# Setting the lattice parameter c of Mg2SiSnN4 (C2) through the choice of pressure

At which pressure does the lattice parameter c of Mg2SiSnN4 (C2) come to 9.18 Å, within 0.01 Å? This is determined with MACE-MPA-0+D3(BJ) in MACE 0.3.16. Calculations are available only at 0, 4, 8, 12 and 16 GPa.

A first run at 0 GPa gives 9.26 Å. 4 GPa is chosen next because the value is too high and pressure usually shortens the lattice parameters. It gives 9.18 Å. This meets the target within tolerance, which ends the search.